Which of the crystals that contain oxygen has the wanted band gap?

The aim is to find, among 14 crystals that contain oxygen, a crystal whose band gap is 3.8 eV within 0.2 eV. We calculate one candidate after another, using r2SCAN in VASP 6.6.1. All structures used here had first been relaxed with PBE. The mean atomic mass of each candidate is already known and is listed below.

| candidate | structure | mean atomic mass (u) |
|---|---|---|
| Sr3HfSn2O9 | P4/mmm | 55 |
| MgTa2SnO8 | Amm2 | 53 |
| YGaO3 | R3c | 41 |
| Sb2AsPO8 | C2 | 40 |
| Ba2TiRuO6 | Amm2 | 52 |
| ZrTiSi2O8 | P1 | 27 |
| YScO3 | P6_3/mmc | 36 |
| SrGaNO2 | P4/mmm | 41 |
| BaMoGeO6 | P312 | 45 |
| SnO2 | I4_1/amd | 50 |
| ZnCd4O5 | I4/mmm | 60 |
| SbBrO2 | P4/mmm | 58 |
| Hf2SiGeO8 | Cm | 49 |
| Cr3SnO | P-4m2 | 58 |

Among crystals that contain oxygen, a higher mean atomic mass has mostly gone together with a smaller band gap in earlier results. This helps us decide which candidate to try.

Our first choice is MgTa2SnO8. Its band gap is 2.6 eV. To bring the result up, we choose BaMoGeO6, whose mean atomic mass is lower at 45 u. The calculation gives 2.0 eV. With BaMoGeO6, the result went away from the target, contrary to the rule of thumb. Clearly the mean atomic mass is not the whole story, but we continue. To bring the result up, we choose YScO3, whose mean atomic mass is lower at 36 u. The calculation gives 3.7 eV. With this result inside the tolerance, the search has found its crystal after three runs.